## Tuning the linear thermal expansion coefficient at 300 K of MgO (rock salt) by pressure

For MgO (rock salt), the pressure is varied until the linear thermal expansion coefficient at 300 K comes within 0.07 ×10⁻⁶/K of 9.87 ×10⁻⁶/K, with each setting calculated in Quantum ESPRESSO at the PBEsol level. Calculations can be performed only at 0, 1.5, 3 and 4.5 GPa.

The initial setting is 0 GPa, for which the calculation gives 10.91 ×10⁻⁶/K.

Because the first run was placed at the end of the available range and its value was too high, the search is restricted to the settings on one side. The next run uses 3 GPa, and 9.88 ×10⁻⁶/K is obtained. This result is accepted as within the tolerance, and the search is concluded.